Calculations with PBE+D3(BJ) in CP2K were used to establish at which biaxial strain in the (001) plane the strain normal to the plane of AlIn3Sb3N (Pmm2) comes to -1.38 %, with a tolerance of 0.10 %. Only the settings -1, -0.5, +0.5 and +1 % can be used for the runs.

Starting at +0.5 % gave -0.66 %.

It is known that a crystal that is stretched in a plane usually gets thinner across it. Because the current value is too high, +1 % was chosen next, and it yielded -1.32 %. This lies within the tolerance, and the search was completed.